# Finding a specified maximum zone-centre phonon frequency without LO shift among crystals that contain germanium

Among 12 crystals that contain germanium, we seek one whose maximum zone-centre phonon frequency without LO shift equals 359.82 cm⁻¹ within 20.00 cm⁻¹. The maximum zone-centre phonon frequency without LO shift is computed with GFN1-xTB in tblite, for a single candidate per run.

For each candidate, the volume per atom is known from previous calculations, as listed here.

```
candidate  structure  volume per atom (Å³)
SiGe            Pmma                23.102
Si3Ge3PbC       P3m1                21.607
Si4Ge5Sn         I-4                23.847
SiGe          P2_1/m                23.116
SiGe4Sn           C2                22.410
HfSi4GeN8        R3m                 9.659
Ge4Sn3Pb        Amm2                29.114
Si4GeSn         Imm2                23.853
Si7Ge           Cmm2                23.389
SiGe2Sn         Pmm2                25.543
Ge7C           P-43m                21.260
Si3Ge13         P3m1                23.872
```

Previous results for crystals that contain germanium suggest a rule we can use here: a larger volume per atom mostly comes with a lower maximum zone-centre phonon frequency without LO shift. We pick candidates accordingly.

1. We begin with SiGe2Sn. Result: 339.49 cm⁻¹.
2. That is too low, so a crystal with a smaller volume per atom is next: Si3Ge13, with a volume per atom of 23.872 Å³. It gives 320.39 cm⁻¹.
3. Against expectation, the value for Si3Ge13 moved away from the target. We keep in mind that the volume per atom is only a rough guide and carry on. We are below the target and go to a smaller volume per atom: the calculation for SiGe4Sn, with a volume per atom of 22.410 Å³, yields 365.57 cm⁻¹.

This value matches the target of 359.82 cm⁻¹, so the crystal is the one sought, and we stop here.